Crystals of three elements: search by band gap

Among 10 crystals of three elements, we look for a band gap of 1.37 eV, within 0.06 eV. One candidate at a time, PBEsol calculations in GPAW give the band gap. The crystal structures used here are relaxed beforehand with PBE.

Below, each candidate comes with its known mean atomic mass.

```
candidate         mean atomic mass (u)
Pt6BiSb (I4mm)                     188
LiSbO2 (R-3m)                       40
WSnTe8 (P422)                      132
Cd2AsBr (P3m1)                      95
LiTaS3 (R3c)                        57
Fe2PdPt (P4/mmm)                   103
Ti3N2O3 (Cmc2_1)                    27
SnPbO3 (C2/m)                       75
TiSn3O8 (Immm)                      44
Ta2Nb3N5 (P-6m2)                    71
```

Earlier results for crystals of three elements suggest a rule of thumb. If the mean atomic mass is higher, the band gap is mostly smaller, and this steers the search. Our first calculation, for Ta2Nb3N5, yields 0.00 eV. The value falls short, and Ti3N2O3 (mean atomic mass 27 u, which is lower) comes next, giving 1.68 eV. Fitting a straight line to the last two results gives about 35 u for the mean atomic mass. The closest candidate left is LiSbO2 (40 u), which yields 0.46 eV. After three runs, no remaining candidate has a mean atomic mass between 27 u and 40 u, which is where the results and the search rule put the wanted crystal. The closest result comes from Ti3N2O3, with 1.68 eV.